## A search among crystals of four elements for a prescribed minimum direct gap

The aim is to identify, from 10 crystals of four elements, a crystal whose minimum direct gap equals 0.7 eV with a tolerance of 0.1 eV. Candidates are calculated one after another with PBE in VASP. The formation energy of each candidate, known from earlier calculations, is listed below.

```
candidate           formation energy (eV/atom)
Mg2ZnCdS4 (P4mm)                        −0.934
LaAl2SbO6 (R32)                         −2.633
Sr2HfTiO6 (Amm2)                        −3.261
Al3B3AsP5 (Pmm2)                        −0.221
MgHgW2O8 (P2)                           −1.958
Sr2Li2AsP (Pmm2)                        −0.932
Ca2TiSnO6 (R3m)                         −2.596
AlGaAg2O4 (P-6m2)                       −1.600
NaMn2InTe4 (I-42m)                      −0.362
Rb3Ta2NbO9 (P-3m1)                      −2.535
```

Among crystals of four elements, previous calculations show that a higher formation energy generally accompanies a smaller minimum direct gap. The selection is informed by this correlation.

The first candidate, LaAl2SbO6, gives a minimum direct gap of 1.9 eV. Since the result lies above the target, the next candidate should have a higher formation energy. The choice is Mg2ZnCdS4 (−0.934 eV/atom), giving 1.3 eV. With the value too high, a higher formation energy is sought, and Al3B3AsP5 (−0.221 eV/atom) is selected. It returns 0.7 eV. Agreement with 0.7 eV is achieved within the tolerance, identifying this crystal as the one sought.